## How the thickness of a film with (11-20) faces can bring Al2SbP (P3m1) to a wanted surface energy

The aim of this part is to find the thickness of a film with (11-20) faces at which the surface energy of Al2SbP (P3m1) reaches 0.65 J/m², to within 0.01 J/m², using r2SCAN calculations in VASP. Only the settings 6.1, 10.2, 14.3 and 18.4 Å were available for the runs.

At 18.4 Å, the first calculation gives 0.52 J/m². A value below the target was obtained in the first run, which used a setting at one end of the range. The search is therefore continued on the one remaining side, with 10.2 Å. The result is 0.56 J/m². The last step went in the right direction but not far enough, so the next run was made further on at 6.1 Å, which gives 0.65 J/m². That is within the tolerance, so this run concluded the search.